This search varies the biaxial strain in the (10-10) plane for Ru2B3 (P6_3/mmc). The target is a mean nearest-neighbour distance of 2.0572 Å, give or take 0.0006 Å. The calculations use PET-MAD-S 1.6 in UPET. Runs are possible only at -1, 0, +1 and +2 %.

A run at 0 % comes first. It gives 2.0503 Å. The value so far is too low. We know that stretching a crystal usually moves its atoms apart. This points to +2 % as the next setting. It gives 2.0571 Å. The result lies within the tolerance. No further runs are needed.